For Si (diamond), the share of Si replaced by Ge giving a volume per atom of 21.0 Å³ within 0.2 Å³ is located with PBE calculations in Quantum ESPRESSO. Calculations are available only at 0, 25, 50, 75 and 100 %.

At 100 %, the first run yields 23.9 Å³. The value from the first run, made at an extreme setting, exceeds the target. The search therefore moves to the settings on one side, starting with 75 %, which gives 22.8 Å³. A straight line through the last two runs reaches the target at about 34 %. The nearest available setting, 25 %, gives 21.1 Å³. The target of 21.0 Å³ is thus met within tolerance, after three runs.